Among 11 crystals that contain magnesium, we seek one with a volume per atom of 15.98 Å³ (within 0.80 Å³). Candidates are calculated singly, with PBEsol in GPAW, until one meets this.

The candidates, with their known mean atomic mass, are listed in the following table.

```
candidate           mean atomic mass (u)
MgZnO2 (R3m)                       30.42
Mg2Sn2Te3S (Pmmm)                  87.61
Na4MgAu (I422)                     52.21
MgGeN2 (R-3m)                      31.24
MgZn2 (C2/c)                       51.69
MgHg2Te3 (I-4m2)                  134.71
MgHgS2 (P4/mmm)                    72.25
MgB12C2 (R-3m)                     11.87
MgCd3TeSe3 (P3m1)                  90.76
MgTeO4 (Cmcm)                      35.98
Mg3Zn3Se2S4 (P3m1)                 46.27
```

Within crystals that contain magnesium, earlier calculations suggest that a higher mean atomic mass usually comes with a larger volume per atom. That tendency guides which candidate is tried next.

Starting with MgCd3TeSe3, we obtain a volume per atom of 29.14 Å³. The result is above the target. We therefore move to a lower mean atomic mass and take MgGeN2 (31.24 u), which gives 9.47 Å³. The last two results, taken on a straight line, point to a mean atomic mass of about 50.94 u. We therefore take MgZn2, whose mean atomic mass of 51.69 u is nearest, and obtain 16.10 Å³. That matches the target, 15.98 Å³, and the search ends here.